Strain along [010] under uniaxial stress and the uniaxial stress of Pb2SeS (Pmm2)

Calculations with PW91 in Quantum ESPRESSO are used to identify the strain along [010] under uniaxial stress that brings the uniaxial stress of Pb2SeS (Pmm2) to -3.37 GPa, within 0.50 GPa. Calculations can be performed only at the following settings: -3, -1.5, +1.5 and +3 %.

The starting point is +3 %, which gives 2.86 GPa. It is known that more stretching needs more tensile stress. As the value at this stage is too high, the search proceeds to +1.5 %, which gives 1.57 GPa. A straight line through the last two runs reaches the target at about -4.2 %. The nearest available setting is -3 %, which gives -4.18 GPa. Since the runs at -3 % and +1.5 % enclose the target, a setting between them, -1.5 %, is chosen next. It yields -1.93 GPa. No available setting reproduces the target of -3.37 GPa within the tolerance. It lies between the results for the neighbouring settings -3 % and -1.5 %, of which -3 % comes closer, giving -4.18 GPa. A straight line through the two results reaches the target at approximately -2.5 %.